Among 11 crystals that contain lanthanum, which one has an elastic constant C44 of 11.9 GPa, within 2.0 GPa? To answer this, we calculate the elastic constant C44 with MACE-MPA-0 in MACE, one candidate after another. Earlier calculations give the formation energy for every candidate. The following table lists them.

```
candidate  structure  formation energy (eV/atom)
LaHg       CsCl type                     -0.5058
LaZn2SbO6        R-3                     -2.1268
La2P          I4/mmm                     -0.9766
LaZnPt2     P6_3/mmc                     -0.9278
Ba2LaSbO6        R-3                     -2.7771
NaLaTi2O6      Fm-3m                     -3.1558
KLaRu2Se6     P4/mmm                     -0.6949
LaP        rock salt                     -1.5930
LaGeB12       P4/mmm                     -0.1258
CaLaTa2O6      Fm-3m                     -2.9148
La4Hf3O12        R-3                     -3.6897
```

For crystals that contain lanthanum, earlier results indicate that the formation energy and the elastic constant C44 tend to move in opposite directions. This informs which candidate to try. The first candidate is CaLaTa2O6. Its elastic constant C44 comes out as 19.4 GPa. The result lies above the target. We therefore turn to a crystal with a higher formation energy: Ba2LaSbO6, at -2.7771 eV/atom. Its value is 48.5 GPa. The result for Ba2LaSbO6 moved away from the target, against the rule of thumb. The formation energy is not all that counts. The search continues. We need a lower value and therefore a higher formation energy. The next candidate, La2P (-0.9766 eV/atom), yields 30.6 GPa. This is too high. The next candidate should have a higher formation energy. We take LaGeB12, with a formation energy of -0.1258 eV/atom. It gives 13.1 GPa. This is the crystal we were looking for.